MgO (rock salt) and its minimum direct gap: a scan of biaxial strain in the (111) plane

Runs with HSE06 in VASP are used to determine the biaxial strain in the (111) plane at which MgO (rock salt) has a minimum direct gap of 6.589 eV, within 0.020 eV. All structures used here had previously been relaxed with PBEsol. The settings open to calculation are limited to -3.6, -2.4, -1.2 and 0 %.

The search begins at −3.6 %, which gives 6.908 eV. With the first result too high at an end of the range, only one side of the settings was left to try. Setting −1.2 % came next and yielded 6.597 eV. That is close enough to the target of 6.589 eV, and the search stops after two runs.